It was to be found at which biaxial strain in the (11-20) plane the mean nearest-neighbour distance of GePb (wurtzite) comes to 2.7457 Å, within 0.0010 Å. For this, calculations were run with r2SCAN in GPAW. Calculations are restricted to the settings -0.75, 0, +0.75 and +1.5 %, and no others can be run.

A first run was made at 0 % and gave 2.7327 Å.

The run so far gave a value that is too low, and stretching a crystal usually moves its atoms apart. This points towards +1.5 %, which was run next and gave 2.7452 Å.

With this result the target of 2.7457 Å is reached within the tolerance, and the search was ended after two runs.